This record follows a search for the share of Te replaced by S that brings the lattice parameter a of ZnTe (zinc blende) to 5.946 Å, within 0.030 Å. All runs used Stillinger-Weber in LAMMPS. Keep in mind that runs exist for 0, 25, 50, 75 and 100 % only.

At 50 %, the first run gives 5.788 Å. Too low. Since one point says nothing about the direction, we make a second run at 75 %, which gives 5.615 Å.

A linear estimate from the last two runs puts the target near 27 %. We use the closest available setting, 25 %, and get 5.931 Å. That is close enough to the target of 5.946 Å, and the search ends after three runs.

The table below lists every run described above, in the order in which it was made.

```
share replaced (%)  a (Å)
50                  5.788
75                  5.615
25                  5.931
```